**Which of the crystals of space group Amm2 has the density we need**

The question was which of these 11 crystals of space group Amm2 reaches a density of 6.63 g/cm³, give or take 0.40 g/cm³. I worked through them one by one with optB86b-vdW in VASP.

These are the candidates, each with its known mean atomic mass:

<table>
<tr><th>candidate</th><th>mean atomic mass (u)</th></tr>
<tr><td>Si3Ge5</td><td>56</td></tr>
<tr><td>Ta3CN2</td><td>97</td></tr>
<tr><td>ZrTiW2N2</td><td>89</td></tr>
<tr><td>Ga4Sb3As</td><td>90</td></tr>
<tr><td>In4Sb3As</td><td>112</td></tr>
<tr><td>HfTiGe2</td><td>93</td></tr>
<tr><td>Al4Sb3As</td><td>69</td></tr>
<tr><td>Ta2WN3</td><td>98</td></tr>
<tr><td>ZrHfRe2Si2</td><td>116</td></tr>
<tr><td>TiPbSO2</td><td>64</td></tr>
<tr><td>Ta2VN3</td><td>76</td></tr>
</table>

Earlier results for crystals of space group Amm2 show that those with a higher mean atomic mass mostly have a higher density, so I used that to guide my choice.

The first candidate was Ta2WN3. Its density is 15.32 g/cm³. Too high. Next I took Si3Ge5, whose mean atomic mass is lower (56 u), and got 3.92 g/cm³. A linear estimate from the two latest results gives a mean atomic mass near 66 u. I picked TiPbSO2, whose mean atomic mass of 64 u is closest, and found 6.72 g/cm³. So this is the crystal I was looking for, and I stopped after three runs.